Using tblite and GFN1-xTB, the bulk modulus of 10 crystals of space group Cm that contain tin is calculated one candidate at a time until a value of 80.9 GPa within 5.0 GPa is found. Values of volume per atom from earlier calculations are available for all candidates. They are given below.

| candidate | volume per atom (Å³) |
|---|---|
| Si3GeSn2 | 25.474 |
| SiGe4Sn5 | 27.978 |
| Si4Ge5Sn | 23.920 |
| Si3Ge4Sn3 | 25.851 |
| SiSnC8 | 7.885 |
| Ge3Sn2 | 27.350 |
| Si6GeSnC8 | 11.606 |
| Si5Ge8Sn3 | 24.667 |
| Si5Ge5Sn2 | 24.341 |
| Si5Ge2Sn2C | 21.209 |

A trend is known from earlier results for crystals of space group Cm that contain tin: a larger volume per atom mostly goes with a lower bulk modulus. It is applied here to guide the choice.

1. The first candidate is Si3Ge4Sn3, with a calculated bulk modulus of 68.1 GPa.
2. As the last value lies below the target, Si5Ge5Sn2, with a smaller volume per atom of 24.341 Å³, follows. It yields 70.8 GPa.
3. With the result too low, Si4Ge5Sn is calculated next, as its volume per atom of 23.920 Å³ is smaller. The value obtained is 74.8 GPa.
4. A smaller volume per atom is sought because the last value is too low. The candidate Si5Ge2Sn2C (21.209 Å³) is taken and gives 88.3 GPa.

The search is closed without a match. A volume per atom between 21.209 Å³ and 23.920 Å³ is called for by the results and the search rule, but none of the untried candidates lies in that interval. The nearest value was found for Si4Ge5Sn (74.8 GPa).